Looking among 14 crystals of space group Pmm2 for a maximum zone-centre phonon frequency without LO shift of 429 cm⁻¹ within 20 cm⁻¹. Maximum zone-centre phonon frequency without LO shift is calculated for one candidate at a time, with PET-OMAD-S in UPET.

The table gives the volume per atom of each candidate, taken from earlier calculations.

| candidate | volume per atom (Å³) |
|---|---|
| AlIn3SbAs3 | 28.35 |
| Ti2TaMoSi4 | 14.66 |
| WMoSiC | 12.70 |
| Ta3VW2N6 | 10.14 |
| Cu7Pd | 11.82 |
| Sc5Nb | 21.79 |
| Lu2Al3In3 | 20.72 |
| Al4SbP2N | 18.75 |
| TaNb3Sb4 | 20.75 |
| ZrTiMo2Si4 | 15.51 |
| SnPbTeS | 29.19 |
| Pt2Ir2WMo3 | 14.74 |
| HgPbTeS | 29.40 |
| Mg3SbP | 24.98 |

In earlier results for crystals of space group Pmm2, the maximum zone-centre phonon frequency without LO shift is mostly lower when the volume per atom is larger. This is used to pick candidates.

Run 1 is Pt2Ir2WMo3, with maximum zone-centre phonon frequency without LO shift at 241 cm⁻¹.

The result is too low, so Ta3VW2N6 follows, its volume per atom smaller at 10.14 Å³. Result 634 cm⁻¹.

By a straight line through the last two points, the target lies near 12.54 Å³ in volume per atom. WMoSiC (12.70 Å³) is nearest and gives 575 cm⁻¹.

The result is too high, so Ti2TaMoSi4 follows, its volume per atom larger at 14.66 Å³. Result 441 cm⁻¹.

It is within tolerance, so this is the crystal sought.